## Cd (hcp): reaching a target density by varying the share of Cd replaced by Mg

Using UPET with PET-MAD-S 1.6, we search for the share of Cd replaced by Mg at which the density of Cd (hcp) equals 8.246 g/cm³ to within 0.300 g/cm³. Calculations can be run only at the settings 0, 50, 83.3 and 100 %.

We begin at 100 %, which gives 1.773 g/cm³.

Since the first run sat at an extreme setting and gave too low a value, only one direction is left to search. The next run used 83.3 %. It gave 2.960 g/cm³.

By a linear estimate through the last two runs, the target lies near 9 %. The run at 0 %, the nearest available setting, gives 8.379 g/cm³.

With this, the target of 8.246 g/cm³ is met within the tolerance, and we stop.

Let us collect the runs from this section in one table, keeping the order in which they were done.

\begin{tabular}{lr}
\hline
share replaced (\%) & density (g/cm³) \\
\hline
100 & 1.773 \\
83.3 & 2.960 \\
0 & 8.379 \\
\hline
\end{tabular}